**Finding the right biaxial strain in the (010) plane for a chosen strain normal to the plane in Ti3WSi4 (Pmm2)**

We look for the biaxial strain in the (010) plane that gives Ti3WSi4 (Pmm2) a strain normal to the plane of 0.15 %, within 0.05 %. Each run is a PET-OMAD-S calculation in UPET 0.3.1. Runs were possible at a fixed set of settings only. These were -1, -0.5, +0.5 and +1 %.

We start at +0.5 %. The result is −0.32 %. The search tries −1 % next and gets 0.39 %. The reason for this choice is simple. The value was too low, and a crystal that is stretched in a plane usually gets thinner across it.

A linear estimate puts the target at roughly −0.49 %. We try −0.5 %, the nearest setting, and get 0.14 %. The target is reached, and the search ends after three runs.